### Density of CaGaAgSb2 (P3m1) and the biaxial strain in the (10-10) plane required for a given value

Which biaxial strain in the (10-10) plane gives CaGaAgSb2 (P3m1) a density of 5.898 g/cm³, to a tolerance of 0.004 g/cm³? Runs with PBEsol in VASP settle the question. Calculations are available at the following settings only: -1, -0.5, 0, +0.5 and +1 %.

Starting at +1 %, one obtains 5.812 g/cm³. The value so far is too low. Since stretching a crystal usually lowers its density, the next setting is 0 %, which gives 5.862 g/cm³. From the last two runs, a linear estimate puts the target at about −0.72 %. At −0.5 %, the nearest setting to this, the result is 5.886 g/cm³.

The last step went the right way but not far enough, so the next run is at −1 %, further on. It gives 5.899 g/cm³. This falls within the tolerance of the target, so the search ends. The runs, interpolated, put exactly 5.898 g/cm³ at a setting of about −0.962 %.